So here's the problem: of 12 aluminium-doped crystals, which one has a substitution energy of 0.81 eV, to within 0.08 eV? We'll compute the substitution energy one candidate at a time, with PET-OMat-S in UPET. So before starting, here is the change in volume per atom of each candidate, as found in earlier calculations.

```
candidate    crystal structure                                                              defect  change in volume (%)
Ga6Sb5As                    Cm                                          Al-doped, cell of 36 atoms                  0.04
Mg2Hg                     Pnma                                          Al-doped, cell of 24 atoms                 -0.50
ZnCd3Se4                 P-43m                                          Al-doped, cell of 32 atoms                  0.44
Cd2Sn2AsP3                  C2                                          Al-doped, cell of 32 atoms                 -1.10
Si7Ge2C                     Cm                                          Al-doped, cell of 40 atoms                  0.31
SiC                zinc blende                                          Al-doped, cell of 32 atoms                  1.31
GaAgO2                    R-3m                                          Al-doped, cell of 52 atoms                 -0.75
Ba3Zn2Au2P4              P-3m1                                          Al-doped, cell of 44 atoms                  0.16
Sr2Ni2SiGe                Pmm2                                          Al-doped, cell of 24 atoms                  0.48
PdPtGe                   P-62m                                          Al-doped, cell of 27 atoms                 -0.25
TiSiC2                     R3m  Al-doped, −1% biaxial strain in the (0001) plane, cell of 64 atoms                  0.09
Ga4In2As5P                Pmm2                                          Al-doped, cell of 24 atoms                 -0.15
```

So for aluminium-doped crystals, the earlier results suggest a rule: when the change in volume per atom is larger, the substitution energy is mostly higher too. We use that to pick candidates. For the first run we take Al-doped SiC and get 1.41 eV. We're over the target, so the next candidate should have a smaller change in volume per atom. Al-doped Sr2Ni2SiGe has 0.48 %, and it comes out at 0.83 eV. That is within the tolerance, so this crystal is the one we were looking for, found after two runs.